The question is which biaxial strain in the (001) plane gives ZnTe (zinc blende) a phonon-limited electron mobility at 300 K in the strained plane of 1417.55 cm²/(V s), within 5.00 cm²/(V s). It was answered by calculations with PBEsol in Quantum ESPRESSO. Mobilities combine HSE06 bands (VASP) with GGA electron–phonon couplings (Quantum ESPRESSO). Bear in mind that we can only look at -3.6, -2.4, -1.2 and 0 %, since those are the settings for which runs can be done here.

A first calculation at -2.4 % yields 1498.96 cm²/(V s).

That is too high, and one run alone does not show which way to move, so a second run was made at 0 %. It gives 1419.33 cm²/(V s). That is close enough to the target of 1417.55 cm²/(V s), and the search ends.